Among 11 crystals of space group P4/mmm that contain oxygen, the aim is to find a crystal with a density of 5.8 g/cm³, within 0.1 g/cm³. The calculations use HSE06 in VASP 6.6.1 and treat one candidate at a time. The table below gives the known mean atomic mass of each candidate.

| candidate | mean atomic mass (u) |
|---|---|
| Sr2LiAuO4 | 55 |
| Ba2HfTiO6 | 60 |
| MgZnO2 | 30 |
| BaCaSn2O6 | 51 |
| SrCaSn2O6 | 46 |
| Ca2HfTiO6 | 40 |
| KNaTa2O6 | 52 |
| Sr2HfTiO6 | 50 |
| YMgNO | 36 |
| LaYAl2O6 | 38 |
| CeSnO4 | 54 |

The search is guided by earlier results for crystals of space group P4/mmm that contain oxygen, in which those with a higher mean atomic mass mostly also have a higher density. YMgNO is calculated first. Its density is 4.7 g/cm³. With the value too low, a candidate with a higher mean atomic mass follows. Sr2HfTiO6, whose mean atomic mass is 50 u, gives 6.4 g/cm³. The last two results, joined by a straight line, point to a mean atomic mass of about 45 u. Running SrCaSn2O6 (46 u), the nearest remaining, gives 5.8 g/cm³. With this, the search has found the crystal it was looking for after three runs.